The aim is to find, among 13 sheets that contain vanadium, a crystal whose work function is 4.571 eV to within 0.050 eV. The work function was computed with PBE+D3(BJ) in VASP, one candidate at a time. From earlier calculations, the mean nearest-neighbour distance of each candidate is known. We list these values here.

```
candidate                       form  mean nearest-neighbour distance (Å)
VSnSe4                  single layer                               2.5495
VSeS                        3 layers                               2.3763
HfVS4                       2 layers                               2.4084
VOF                         2 layers                               1.9647
TaVTe4                  single layer                               2.7292
VS2        parallel, S over a hollow                               2.3429
VSe2                        3 layers                               2.4688
Hf2VSe6                     2 layers                               2.5840
VSnSe3S                 single layer                               2.4707
NbVS4                   single layer                               2.3930
VTe2                        3 layers                               2.6763
TaVSnS6                 single layer                               2.4394
VSnSe2S2                    2 layers                               2.4510
```

In earlier results for sheets that contain vanadium, the mean nearest-neighbour distance and the work function mostly move in opposite directions, so that a larger mean nearest-neighbour distance goes with a smaller work function. We use this to pick candidates.

A first calculation for VSnSe2S2 gives 5.559 eV. The value lies above the target. A crystal with a larger mean nearest-neighbour distance is therefore next: TaVTe4, whose mean nearest-neighbour distance is 2.7292 Å. It gives 4.466 eV. From the last two results, a straight line suggests a mean nearest-neighbour distance of about 2.7025 Å. The nearest candidate still available is VTe2, with 2.6763 Å, and its result is 4.583 eV. The search is complete: this is the crystal being looked for.